**Looking through crystals of three elements for the right minimum direct gap**

Among 13 crystals of three elements, we looked for a crystal whose minimum direct gap came to 0.762 eV, to within 0.060 eV, running PBEsol in VASP for one candidate at a time. What we knew going in was the mean atomic mass of each candidate, shown below.

```
candidate,mean atomic mass (u)
ZrIrSb (half-Heusler),135.07
Al4BiSb3 (Cm),85.27
CaTiO3 (Pnma),27.19
Rb2PdCl6 (Fm-3m),54.45
Ba2CaAs2 (Cmc2_1),92.92
Na4SnS4 (P-42_1c),37.66
MgHgTe2 (P3m1),120.02
Ta4Ag2O11 (R-3c),65.62
GaAgO2 (P6_3/mmc),52.40
HfSn3O8 (P2/m),55.22
Ag2PtCl6 (Fm-3m),69.28
Mg5PbS6 (P3m1),43.42
ZnPdF6 (R-3),35.72
```

For crystals of three elements, earlier results suggested that when the mean atomic mass was higher, the minimum direct gap was mostly smaller. That steered the choice.

The first candidate was Rb2PdCl6, and its minimum direct gap came out as 1.176 eV.

Since the result was above the target, we moved to a higher mean atomic mass and took Al4BiSb3 (85.27 u), which gave 0.723 eV.

That result met the target, and we were done after two runs.